## A target minimum direct gap among films with (100) faces

Calculations with PBEsol in the unnamed code are run on 9 films with (100) faces in turn. The aim is a minimum direct gap of 1.8 eV. The tolerance is 0.1 eV.

Earlier calculations provide the starting data. The table lists the mean nearest-neighbour distance for each candidate.

```
candidate          crystal structure    film  mean nearest-neighbour distance (Å)
LaTaSi2O8(100)                 I-4m2   6.9 Å                                1.730
KLaTiO4(100)                  P4/nmm   7.6 Å                                2.085
ZrO2(100)                   P4_2/nmc   7.2 Å                                2.008
SrAlGaS4(100)                 P4/nbm  11.0 Å                                2.377
Mg2ZnSe2S(100)                Cmc2_1  12.3 Å                                2.417
AlGaAg2As2I2(100)                 C2   6.1 Å                                2.523
Ag2S3(100)                      Fdd2  15.0 Å                                2.217
LiGeBO4(100)                     I-4  11.3 Å                                1.574
SrCaO4(100)                     I422   9.7 Å                                1.807
```

The choice of candidates is guided by earlier results for films with (100) faces. In these, the minimum direct gap is mostly smaller when the mean nearest-neighbour distance is larger.

1. The first calculation is for Ag2S3(100). The minimum direct gap is 0.9 eV.
2. The target is higher than this result. The next choice is ZrO2(100), whose mean nearest-neighbour distance is smaller, at 2.008 Å. It gives 3.5 eV.
3. The linear estimate through the last two points is a mean nearest-neighbour distance of about 2.145 Å. No remaining candidate matches it exactly. KLaTiO4(100) is nearest, at 2.085 Å, and gives 3.0 eV.

No crystal meeting the target of 1.8 eV was found. The search rule and the computed results narrow the mean nearest-neighbour distance to the range from 2.085 Å to 2.217 Å. None of the candidates not yet computed lies within that range. The closest computed value was 0.9 eV, for Ag2S3(100).